We want the biaxial strain in the (100) plane at which the volume per atom of Ti3SiSe8 (C2/m) comes to 20.39 Å³, give or take 0.03 Å³. Calculations with PBEsol in Quantum ESPRESSO should tell us. Keep in mind that the calculations can only be done at -2.4, -1.6, -0.8 and 0 %.

First up is 0 %, giving 20.57 Å³. So far the result is too high. We know that stretching a crystal usually gives it more volume, so that points to −1.6 % as the next setting. It gives 20.23 Å³. From the last two runs, a linear estimate lands at about −0.85 %. The closest setting we can use is −0.8 %. Result: 20.40 Å³. The search ends here, since this is within the tolerance. Total: three runs.